Finding the share of Te replaced by Se that gives IrTe2 (C2/m) a target formation energy

Target: a formation energy of -0.3940 eV/atom for IrTe2 (C2/m), within 0.0010 eV/atom. The share of Te replaced by Se is varied in r2SCAN runs with VASP 6.6.1. Settings are limited to 0, 16.7, 66.7, 83.3 and 100 %.

First run at 0 %: -0.3591 eV/atom. Because the first run already sits at the end of the available range and its result is too high, the search continues on the one remaining side with 16.7 %, which yields -0.3704 eV/atom. A straight line through the last two runs reaches the target at about 52 %. The nearest available setting, 66.7 %, gives -0.3874 eV/atom. The linear estimate from the last two runs is about 86 %, so the next run is at 83.3 %, the nearest setting: -0.3936 eV/atom. With this result inside the tolerance, the search is complete.